# Finding a crystal with a chosen formation energy among crystals of space group Imma

We have 10 crystals of space group Imma. We want one with a formation energy of -1.8602 eV/atom, give or take 0.0700 eV/atom. Each candidate is calculated in turn, using MACE-MPA-0 in MACE. Each candidate's mean nearest-neighbour distance is known from earlier calculations. The table lists them.

```
candidate	mean nearest-neighbour distance (Å)
TiSnS4	2.4793
CsAlSO	2.2949
Ge2SiN4	1.9059
CoNi	2.4908
TiVMn	2.5473
GaInCdO4	2.0837
VCrSe4	2.5047
Cd3SiO	2.4264
KHg2	3.3100
LaLuZr2O7	2.1561
```

In earlier results for crystals of space group Imma, mean nearest-neighbour distance and formation energy mostly rise together. So we pick candidates by their mean nearest-neighbour distance.

Candidate one is LaLuZr2O7, with a result of -3.6010 eV/atom. With the result below the target, the search moved to TiVMn, whose mean nearest-neighbour distance is larger at 2.5473 Å, and obtained -0.2610 eV/atom. From a straight line through the last two results, we expect the target near a mean nearest-neighbour distance of 2.3600 Å. Among those left, CsAlSO is nearest, with 2.2949 Å. There we get -1.8962 eV/atom. So this is the crystal that matches the target of -1.8602 eV/atom. The search ends.